## On the biaxial strain in the (010) plane required for a given density of W3MoSi8 (Cmmm)

The question considered here is which biaxial strain in the (010) plane gives W3MoSi8 (Cmmm) a density of 9.04 g/cm³, to within 0.03 g/cm³. It is answered with PBEsol calculations carried out in VASP. The set of settings at which calculations were possible is limited to 0, +1.2, +2.4 and +3.6 %.

The first calculation, at +2.4 %, gives 8.68 g/cm³. Given that the present result is too low, and given that stretching a crystal usually lowers its density, the appropriate next setting is 0 %. It gives 9.03 g/cm³. This value meets the target of 9.04 g/cm³ within the tolerance, so no further runs are required.